Let us find, among 8 crystals that contain calcium, one whose maximum zone-centre phonon frequency without LO shift is 591.42 cm⁻¹ within 20.00 cm⁻¹. We calculate the candidates one by one with MACE-MPA-0 in MACE 0.3.16. The candidates and their known mean atomic mass are as follows.

```
candidate   structure  mean atomic mass (u)
Ca2CuAsO4      P4/mmm                  35.3
CaZnCdS3         P3m1                  52.3
Ca2NbAlO6      P4/mmm                  29.6
CaTaFePbO6      F-43m                  58.0
CaZr2Pb2       P4/nmm                 127.4
CaHfO2            R3m                  62.6
Ca3PbO          Pm-3m                  68.7
CaIn2Se4        I-42m                  83.7
```

This trend holds for crystals that contain calcium in earlier results: a higher mean atomic mass mostly comes with a lower maximum zone-centre phonon frequency without LO shift. It helps us decide which candidate to try.

We start with CaZr2Pb2, which gives 143.54 cm⁻¹. Since the result is too low, Ca3PbO comes next. Its mean atomic mass of 68.7 u is lower. The calculation gives 250.30 cm⁻¹. This is too low, so a crystal with a lower mean atomic mass is chosen next: Ca2NbAlO6, with a mean atomic mass of 29.6 u. It gives 749.90 cm⁻¹. From the last two results, a straight line points to a mean atomic mass of about 42.0 u. Among those left, Ca2CuAsO4 is closest with 35.3 u. The calculation gives 500.84 cm⁻¹. The search ends without finding a suitable crystal. By our rule and the values computed so far, the mean atomic mass should lie between 29.6 u and 35.3 u, yet none of the remaining candidates falls there. The closest result was for Ca2CuAsO4, which gave 500.84 cm⁻¹.